The aim is to find the strain along [100] under uniaxial stress at which the uniaxial stress of CdGeP2 (I-42d) reaches 1.167 GPa, within 0.100 GPa. Calculations with r2SCAN in GPAW answer this. Only the settings -1.5, -0.75, +0.75 and +1.5 % are accessible in the calculations.

The initial setting is −0.75 %. It gives −0.548 GPa.

The value obtained so far was too low. It is known that more stretching needs more tensile stress. The next run therefore used +0.75 %, on the side this points to. It gave 0.560 GPa.

Drawing a straight line through the last two points places the target near +1.57 %. At +1.5 %, the nearest setting, the result is 1.130 GPa.

This result lies within the tolerance, so the search ends here.